## Adjusting the biaxial strain in the (0001) plane to reach a set band gap in Al2BP3 (P3m1)

We sought the biaxial strain in the (0001) plane at which the band gap of Al2BP3 (P3m1) reaches 0.57 eV to within 0.02 eV, using PBEsol calculations in PySCF. Runs are available at -2.4, -1.6, -0.8 and 0 % and at no other settings.

At 0 %, the initial run gave a value of 0.82 eV.

An extreme setting was used for the first run, and its value exceeded the target. The remaining candidates therefore all lay to one side of it. Moving to -1.6 % gave 0.57 eV.

With this value inside the tolerance, the search was concluded.